The task: find the strain along [100] under uniaxial stress that gives Nb2W5 (C2/m) a density of 15.74 g/cm³, within 0.01 g/cm³. We use MACE-MPA-0 in MACE. Only the settings -1, 0, +1 and +2 % are available for a run, and the search stays within them.

At 0 %, the first calculation yields 15.79 g/cm³.
So far the value is too high. We know that stretching a crystal usually lowers its density. This points to +2 % as the next setting, and it yields 15.69 g/cm³.
A straight line through the last two runs reaches the target at about +1.0 %. The nearest available setting is +1 %, and it gives 15.74 g/cm³.
This meets the target: at +1 %, the value is 15.74 g/cm³. In total, the search needs three runs.